The question here is which of 10 crystals that contain aluminium has an effective electron mass of 0.80 mₑ, within 0.01 mₑ. The effective electron mass is calculated for one candidate at a time with PBE in CP2K 2026.2. Prior to the calculations reported here, each structure was relaxed with PBEsol. For each candidate, the band gap is already known from earlier calculations and is given in the following table.

| candidate | band gap (eV) |
|---|---|
| Y3AlCdS7 (P6_3) | 2.25 |
| AlGaIn2Se6 (Cm) | 0.98 |
| AlGaIn2O6 (Pm) | 1.35 |
| YAl2InO6 (R3) | 3.44 |
| Al3GaO6 (R3) | 4.83 |
| Sc3AlInN5 (I4mm) | 0.35 |
| Al2In2S5O (C2) | 0.76 |
| YSc2AlGaN5 (Cm) | 0.92 |
| AlB4N5 (R3m) | 2.74 |
| AlGaB2O6 (R-3) | 4.96 |

Among crystals that contain aluminium, a larger band gap has mostly gone with a larger effective electron mass in earlier results, and the choice of candidates follows this.

Starting with AlGaIn2Se6, the calculation gives 0.25 mₑ. Since the value is too low, a crystal with a larger band gap is chosen next. This is AlGaB2O6, with 4.96 eV, and it gives 0.80 mₑ. This meets the target: AlGaB2O6 gives 0.80 mₑ, reached after two runs.